Searching crystals of three elements for a target maximum zone-centre phonon frequency without LO shift

The question here is which of 11 crystals of three elements has a maximum zone-centre phonon frequency without LO shift of 275.0 cm⁻¹, within 30.0 cm⁻¹, with the maximum zone-centre phonon frequency without LO shift calculated for one candidate at a time at the MACE-MPA-0+D3(BJ) level in MACE. Earlier calculations provide the bulk modulus for every candidate, as summarised below.

| candidate | structure | bulk modulus (GPa) |
|---|---|---|
| Al2AsP | R3m | 96.14 |
| Cd4HgTe5 | Cm | 38.60 |
| B6As5N | P31m | 150.06 |
| KSbS2 | R-3m | 43.26 |
| TiSiO4 | Cmmm | 262.50 |
| Bi3SbSe6 | R-3m | 36.66 |
| Mg3Zn2Se5 | I4/mmm | 73.87 |
| LiCu7O4 | P2/m | 116.43 |
| InBi3S6 | R3m | 35.85 |
| ZrHf4Se10 | P-3m1 | 30.75 |
| GeSnSe4 | C2/m | 28.71 |

Earlier results for crystals of three elements show that those with a higher bulk modulus mostly have a higher maximum zone-centre phonon frequency without LO shift, and this trend guided the choice of candidates.

The first calculation, for Cd4HgTe5, returns 148.4 cm⁻¹.

The value lies below the target, which points to a candidate whose bulk modulus is higher. For Mg3Zn2Se5, with 73.87 GPa, the result is 268.0 cm⁻¹.

This value matches the target of 275.0 cm⁻¹ within the tolerance, so this crystal is the one sought.